Tuning the change in volume per atom of CaSnO3 (R-3) by pressure

Looking for the pressure that gives CaSnO3 (R-3) a change in volume per atom of -4.38 % (within 0.30 %). Using PBE+D3(BJ) in SIESTA. Settings are limited to 3, 6, 9 and 12 GPa. Other values cannot be run.

Initial setting 9 GPa. Got -6.32 %. Too low. One run does not show which way to go. Second run at 3 GPa: -2.33 %. A line through the last two points hits the target near 6.1 GPa. Closest option is 6 GPa. Got -4.43 %. Close enough to -4.38 %. Search done after three runs.